## The biaxial strain in the (001) plane at which TiNiSi2 (P4/mmm) reaches a given mean nearest-neighbour distance

To find the biaxial strain in the (001) plane at which TiNiSi2 (P4/mmm) has a mean nearest-neighbour distance of 2.5830 Å (within 0.0010 Å), calculations were run with PBEsol using VASP 6.6.1. Calculations exist at -3, -1.5, 0, +1.5 and +3 %. Settings in between were not run.

A first run is made at +1.5 %. It gives 2.5770 Å. So far the value is too low. It is known that stretching a crystal usually moves its atoms apart. This points to +3 % as the next setting, and the run there gives 2.5833 Å. That lies close enough to the target of 2.5830 Å, so no further runs are needed. For exactly 2.5830 Å, interpolation between the runs gives a setting of about +2.93 %.